A crystal with a transverse speed of sound of 2.0 km/s, within 0.1 km/s, was sought among 11 crystals of two elements. The transverse speed of sound was calculated for one candidate after another with PBEsol in Quantum ESPRESSO 7.5. Earlier calculations have already provided the mean nearest-neighbour distance of every candidate. These values are listed here:

```
candidate   structure  mean nearest-neighbour distance (Å)
GaAu3      Cu3Au type                               2.8687
ZrOs        CsCl type                               2.8123
LiPt3      Cu3Au type                               2.7029
WO3            P6/mmm                               1.9052
AgCl        rock salt                               2.7243
RhRu3      Cu3Au type                               2.6647
LiGa3      Cu3Au type                               2.8167
GaF3             R-3c                               1.8994
NiH         rock salt                               1.8344
SiGe         wurtzite                               2.3923
TiAl2        fluorite                               2.6613
```

Among crystals of two elements, earlier results indicate that the transverse speed of sound is mostly lower where the mean nearest-neighbour distance is larger. This served as a guide in the search.

First, RhRu3 was calculated, with a result of 4.2 km/s.

Too high a result was obtained, and the next candidate, GaAu3, was picked for its larger mean nearest-neighbour distance of 2.8687 Å. Its result is 0.9 km/s.

By a linear estimate through the last two results, the target lies at a mean nearest-neighbour distance of about 2.8007 Å. Among the remaining candidates, ZrOs is closest, at 2.8123 Å, and gave 2.8 km/s.

To bring the result down, LiGa3 was taken next, as its mean nearest-neighbour distance of 2.8167 Å is larger. It gave 2.0 km/s.

This agrees with the target of 2.0 km/s within the tolerance, and the search was concluded with this crystal. In total, four runs were made.